**The electronic permittivity of Si (I-43m) as a function of strain along [001] under uniaxial stress**

The aim is to find the strain along [001] under uniaxial stress that brings the electronic permittivity of Si (I-43m) to 12.216 within 0.009, using PBE calculations performed in VASP 6.6.1. The available runs are restricted to the settings 0, +1.2, +2.4 and +3.6 %.

At 0 %, the first run yields 12.031.
Because the initial run was made at the extreme setting and its value was too low, the search could continue in one direction only. At +2.4 % the value is 12.122.
Since the last step did not go far enough, the setting is advanced to +3.6 %, which yields 12.217.
The result agrees with the target of 12.216 within the tolerance, so no further run is needed.